The task was to find the biaxial strain in the (001) plane that brought the mean nearest-neighbour distance of RuO2 (rutile) to 1.94 Å, within 0.01 Å. Calculations were done with PBE in CP2K. The search was limited to the settings for which runs were possible, namely -3, -1.5, 0, +1.5 and +3 %.

At +3 %, the first result was 2.00 Å. The result so far was too high. It is known that stretching a crystal usually moves its atoms apart, so 0 % was chosen next and gave 1.96 Å. A straight line through the last two runs reached the target at about -1.5 %. The nearest available setting was -1.5 %, which gave 1.94 Å. This met the target of 1.94 Å within the tolerance after three runs in total.